Which of 11 crystals of space group Cm has a band gap of 1.6 eV, within 0.1 eV? We calculate the band gap with LDA in GPAW, one candidate at a time. A relaxation with PBEsol precedes these calculations and fixes the crystal structures. The following table lists the mean atomic mass of each candidate, which is known beforehand.

```json
[
  {"candidate": "Cd7HgTe8", "mean atomic mass (u)": 125.5},
  {"candidate": "ZnPbS2", "mean atomic mass (u)": 84.2},
  {"candidate": "Be3CdTe4", "mean atomic mass (u)": 81.2},
  {"candidate": "ScZr3Hf4Si4Ge4", "mean atomic mass (u)": 89.7},
  {"candidate": "Al2GaIn3Sb6", "mean atomic mass (u)": 99.9},
  {"candidate": "GaAlSb2", "mean atomic mass (u)": 85.1},
  {"candidate": "Ta3Nb3As2P4", "mean atomic mass (u)": 91.3},
  {"candidate": "MgZn2CdTe4", "mean atomic mass (u)": 97.2},
  {"candidate": "MgZn2CdSe4", "mean atomic mass (u)": 72.9},
  {"candidate": "AlGa2InS6", "mean atomic mass (u)": 47.4},
  {"candidate": "MgZn2CdS4", "mean atomic mass (u)": 49.5}
]
```

The choice of the next candidate follows a trend seen in earlier results for crystals of space group Cm: a higher mean atomic mass mostly comes with a smaller band gap.

1. The search starts with ScZr3Hf4Si4Ge4. Its band gap is 0.0 eV.
2. The value lies below the target. We therefore choose MgZn2CdS4, with a lower mean atomic mass of 49.5 u, and obtain 1.8 eV.
3. The value lies above the target. We therefore choose Be3CdTe4, with a higher mean atomic mass of 81.2 u, and obtain 1.6 eV.

The result meets the target of 1.6 eV, so this crystal is the one sought.